We search 10 palladium-doped crystals that contain ruthenium for a change in volume per atom of 0.203 %, within 0.030 %. Each candidate needs its own calculation. These use PET-OMat-S in UPET. We start from known values. The table shows the distance to the site's neighbours of each candidate, taken from earlier calculations.

| candidate | crystal structure | defect | mean distance to neighbours (Å) |
|---|---|---|---|
| Ru | fcc | Pd-doped, cell of 27 atoms | 2.7357 |
| PtRu | R-3m | Pd-doped, +1% biaxial strain in the (0001) plane, cell of 32 atoms | 2.7779 |
| AlNiCuRu | F-43m | Pd-doped, cell of 32 atoms | 2.6260 |
| NiRuSi4 | P4/mmm | Pd-doped, cell of 24 atoms | 2.4991 |
| Al6Cu2Ru | P-3m1 | Pd-doped, cell of 36 atoms | 2.5667 |
| TaNbRu6 | P4/mmm | Pd-doped, cell of 32 atoms | 2.7798 |
| RuGe | CsCl type | Pd-doped, cell of 32 atoms | 2.6868 |
| AlRu | CsCl type | Pd-doped, cell of 32 atoms | 2.6478 |
| RuSi | P4/mmm | Pd-doped, −0.8% biaxial strain in the (001) plane, cell of 32 atoms | 2.5723 |
| Al4NiRu3 | Im-3m | Pd-doped, cell of 32 atoms | 2.6288 |

For palladium-doped crystals that contain ruthenium, earlier results link two properties. A larger distance to the site's neighbours mostly comes with a smaller change in volume per atom. We pick candidates with this in mind.

We begin with Pd-doped AlNiCuRu, which gives 1.381 %. The last result is too high. We therefore try Pd-doped TaNbRu6, whose distance to the site's neighbours of 2.7798 Å is larger. This gives 0.180 %. The value agrees with 0.203 % within the tolerance. So this crystal is the one we wanted.